The question is which pressure brings the volume per atom of RbI (rock salt) to 45.835 Å³, within 0.300 Å³. Calculations with r2SCAN in VASP 6.6.1 answer it. The available settings are 0, 0.5, 1 and 1.5 GPa. No others can be run.

First setting: 0 GPa. Result: 50.737 Å³. The value so far is too high. It is known that pressure lowers the volume per atom. This points to 0.5 GPa. The run there gave 48.712 Å³.

The linear estimate from the last two runs is about 1.21 GPa. The closest setting on offer is 1 GPa. The result is 47.077 Å³. Fitting a straight line to the last two points puts the target at about 1.38 GPa. The run at 1.5 GPa, the nearest option, gives 45.712 Å³. This is within the tolerance. The search ends.